Task: find which of 12 crystals that contain aluminium has an estimated Vickers hardness of 5.9 GPa, within 0.2 GPa. The estimated Vickers hardness is calculated for one candidate at a time, with r2SCAN in VASP 6.6.1.

The candidates and their formation energy, as found in earlier calculations, are as follows.

| candidate | structure | formation energy (eV/atom) |
|---|---|---|
| Al3SbAs2 | P3m1 | -0.466 |
| Al3GaSb2As2 | Cmm2 | -0.378 |
| AlIn2As3 | P3m1 | -0.449 |
| Al3GaSbAs3 | R3m | -0.470 |
| AlP | wurtzite | -0.743 |
| InAlN2 | P3m1 | -0.778 |
| AlGaAsP | I2_12_12_1 | -0.583 |
| AlGa2In3Sb6 | P31m | -0.207 |
| Al3SbP2 | P3m1 | -0.500 |
| Al2AsP | Pmn2_1 | -0.686 |
| Al4GaAs3N2 | I-4m2 | -0.557 |
| Al4AsP3 | I-42m | -0.716 |

For crystals that contain aluminium, earlier results show a trend: those with a higher formation energy mostly have a lower estimated Vickers hardness. The search uses this. Start: Al3SbP2, with an estimated Vickers hardness of 6.6 GPa. Too high, so we look for a higher formation energy. Al3SbAs2 has -0.466 eV/atom. It gives 6.0 GPa. That matches the target of 5.9 GPa. This is the crystal sought.